## Search among crystals that contain oxygen by density

A density of 4.64 g/cm³, within 0.20 g/cm³, is the target for a search among 14 crystals that contain oxygen. Each candidate is calculated in turn with LDA in VASP 6.6.1. Known values of mean atomic mass for all candidates are given in the following table.

| candidate | structure | mean atomic mass (u) |
|---|---|---|
| ScAlGa2O6 | R3 | 30.74 |
| MgSc2ZnAl2O8 | Imm2 | 25.83 |
| MgCd2O3 | Cm | 49.52 |
| FeCoPb2O6 | Fm-3m | 62.52 |
| Na2SiO3 | Cmc2_1 | 20.34 |
| LiNbO3 | R-3 | 29.57 |
| MgSi2O4 | Imma | 20.64 |
| GaInGeO4 | R3m | 45.88 |
| LaNbO4 | P-4m2 | 49.30 |
| Zr2HfTiO8 | Pmm2 | 44.73 |
| ScInO3 | R3c | 41.55 |
| ScGa2InO6 | R3 | 39.52 |
| TiNbO4 | I-4m2 | 34.13 |
| AlO | Immm | 21.49 |

A trend is known from earlier results for crystals that contain oxygen: a higher mean atomic mass mostly goes with a higher density. It is applied here to guide the choice. Calculation of the first candidate, FeCoPb2O6, yields 9.81 g/cm³. A lower mean atomic mass is sought because the last value is too high. The candidate MgSc2ZnAl2O8 (25.83 u) is taken and gives 4.13 g/cm³. A straight-line estimate through the last two results gives a mean atomic mass of about 29.12 u. The nearest remaining candidate, LiNbO3 at 29.57 u, yields 4.63 g/cm³. This result is close enough to 4.64 g/cm³, and the crystal is taken as the one sought. In total, three runs were made.